The aim is to find the pressure at which Al7NiPt2Ru4 (P4mm) has a lattice parameter c of 20.319 Å, to within 0.010 Å. Calculations use PET-MAD-S 1.6 in UPET. Runs are possible only at 0, 2, 4 and 6 GPa.

We start at 0 GPa. The result is 20.457 Å. The value so far is too high. Since pressure usually shortens the lattice parameters, the next setting is 2 GPa. It gives 20.389 Å.

A straight line through the last two runs reaches the target at about 4.1 GPa. The nearest available setting is 4 GPa. It gives 20.324 Å. The result meets the target of 20.319 Å within the tolerance. The search ends after three runs.